Minimum direct gap among crystals of two elements

For 12 crystals of two elements, the minimum direct gap is not yet known. The crystal that reaches 7.53 eV, within 0.06 eV, is located by calculating the candidates successively with HSE06+D3(BJ) in VASP. These calculations start from structures that had been relaxed with rev-vdW-DF2.

Known in advance for all candidates is the mean atomic mass, as listed here:

```
candidate        mean atomic mass (u)
AsS (C2/c)                         53
WS2 (R3m)                          83
AuBr3 (P2_1/c)                    109
SiP (P-3m1)                        30
GaTe (P-6m2)                       99
AuI3 (P2_1/c)                     144
Sb2S3 (Pnma)                       68
Lu2S3 (Pnma)                       89
AuCl3 (P2_1/c)                     76
P2S3 (Pnma)                        32
GaTe (P6_3/mmc)                    99
PF3 (P6_3)                         22
```

The choice follows a trend seen in earlier results for crystals of two elements, in which a higher mean atomic mass mostly goes with a smaller minimum direct gap.

The first calculation concerns Sb2S3, and the result is 1.83 eV. This is too low, so a crystal with a lower mean atomic mass is taken next: SiP, whose mean atomic mass is 30 u. It gives 2.67 eV. A lower mean atomic mass is called for, as the last value was too low. For PF3, with a mean atomic mass of 22 u, the calculation gives 7.55 eV. This crystal therefore meets the requirement, and the search ends.